### Screening crystals that contain arsenic by density

We look for the crystal among 12 crystals that contain arsenic whose density is 6.231 g/cm³, within 0.080 g/cm³, and calculate the density of one candidate at a time with HSE06 in the unnamed plane-wave code.

The known mean atomic mass of the candidates is collected in the following table.

```
candidate        structure  mean atomic mass (u)
AlIn5As3P3            P3m1                    77
Be2GeSnAs4             I-4                    64
AlB2SbAsP               Cm                    46
Sr2NiCuAs2           P-6m2                    75
SrPdAs            P6_3/mmc                    90
ZnAl2SiAs4           I-42m                    56
BAs            zinc blende                    43
GePbAs2              I-42d                   107
Ga3AuAs2Se2          P-4m2                    89
MgZnSi2Sb2As2           C2                    67
MgAs2O6               C2/m                    30
MgCdPb2As4             I-4                   106
```

Among crystals that contain arsenic, a higher mean atomic mass mostly goes with a higher density, as earlier results show. The search uses this to pick candidates.

We begin with ZnAl2SiAs4 and obtain 4.160 g/cm³. The result falls short of the target. We turn to a crystal with a higher mean atomic mass, GePbAs2 with 107 u, and obtain 6.745 g/cm³. From the last two results, a linear estimate places the target at a mean atomic mass of about 97 u. We choose SrPdAs, whose mean atomic mass of 90 u is nearest, and obtain 6.272 g/cm³. This crystal is the one the search looks for, so the search ends.